A series of r2SCAN calculations with VASP 6.6.1 was used to identify the biaxial strain in the (0001) plane at which the volume per atom of ZrHf (WC type) comes to 22.9 Å³, within 0.1 Å³. Calculations are available only at the following settings: -1, 0, +1 and +2 %.

The first run, at -1 %, gives 22.6 Å³. It is known that stretching a crystal usually gives it more volume. As the value so far was too low, the search moved to 0 %, where the result was 22.9 Å³. With the target of 22.9 Å³ reproduced within the tolerance, the search is complete.